## Screening of crystals of three elements for a target formation energy

Of 8 crystals of three elements, one is sought whose formation energy comes to -0.3421 eV/atom, within 0.0300 eV/atom. Each candidate is calculated in turn with SevenNet-0 in SevenNet 0.13.0. Earlier calculations give the mean nearest-neighbour distance of each candidate:

| candidate | structure | mean nearest-neighbour distance (Å) |
|---|---|---|
| VNiPt | C2/c | 2.548 |
| FeCo2Pb | Heusler | 2.632 |
| Ag2IBr | P4/mmm | 3.161 |
| SrScCu10 | P6/mmm | 2.561 |
| TaNb2P3 | P-3m1 | 2.531 |
| CrPdSb2 | P-3m1 | 2.764 |
| TiSi2O6 | C222 | 1.650 |
| ScZn2Ru | Heusler | 2.730 |

The search is guided by a trend seen in earlier results for crystals of three elements: where the mean nearest-neighbour distance is larger, the formation energy is mostly higher as well.

The search starts with FeCo2Pb, which gives 0.3154 eV/atom.

Too high, so the search moves to a smaller mean nearest-neighbour distance. The choice is TaNb2P3, with 2.531 Å, which gives -0.8591 eV/atom.

A straight line through the last two results puts the target at a mean nearest-neighbour distance of about 2.575 Å. Of the crystals left, SrScCu10 comes nearest (2.561 Å) and gives -0.0944 eV/atom.

To lower the result, a crystal with a smaller mean nearest-neighbour distance is taken: VNiPt (2.548 Å). Its result is -0.4569 eV/atom.

No untried candidate has a mean nearest-neighbour distance between 2.548 Å and 2.561 Å, the range in which the results and the search rule place the wanted crystal. The search therefore stops without a find. Of the crystals computed, VNiPt came closest, at -0.4569 eV/atom.